The question here is at which biaxial strain in its plane the minimum direct gap of ZrTiS6 (single layer) comes within 0.008 eV of 0.648 eV. I answered it with PBEsol calculations in Quantum ESPRESSO. The answer has to come from runs at 0, +1.5, +3 and +4.5 %, as I cannot run at any other setting.

I started at 0 %, which gives 0.547 eV. At the extreme setting used first, the result was too low. I therefore turned to the remaining side and ran +1.5 %, which gives 0.602 eV. Drawing a straight line through the last two points puts the target at about +2.8 %. At +3 %, the closest available setting, the result is 0.652 eV. The result meets the target of 0.648 eV within the tolerance, so the search ends after three runs.